**Mean nearest-neighbour distance of Ti2O3 (R-3c) as a function of share of Ti replaced by Al**

Target for Ti2O3 (R-3c): mean nearest-neighbour distance of 1.96 Å, tolerance 0.01 Å. The setting varied is share of Ti replaced by Al. Calculations use PBE in GPAW. Only 0, 25, 50, 75 and 100 % are open for calculation.

At 0 % the result is 2.02 Å.

Starting at an end of the range gave a value that was too high. That leaves settings on one side only. The next run uses 50 % and gives 1.92 Å.

Drawing a line through the last two results gives about 30 %. At 25 % the result is 1.96 Å.

The target is met within tolerance after three runs. No further runs.